At which biaxial strain in the (100) plane does the maximum zone-centre phonon frequency without LO shift of In2AsP (P-4m2) come to 316.71 cm⁻¹, within 1.00 cm⁻¹? I tried to answer this with GFN1-xTB calculations in tblite. Only the following settings could be computed: -2, -1, 0, +1 and +2 %.

I started at 0 % and got 327.15 cm⁻¹.

Since the value is too high and one run cannot show the direction, I added a run at -1 %. It gives 334.87 cm⁻¹.

The linear estimate from the last two runs is about +1.4 %. The nearest setting I can use is +1 %, which gives 322.18 cm⁻¹.

By a straight line through the last two points, the target should lie around +1.9 %. At +2 %, the nearest setting, the result is 316.92 cm⁻¹.

That is close enough to the target of 316.71 cm⁻¹, so the search ends after four runs.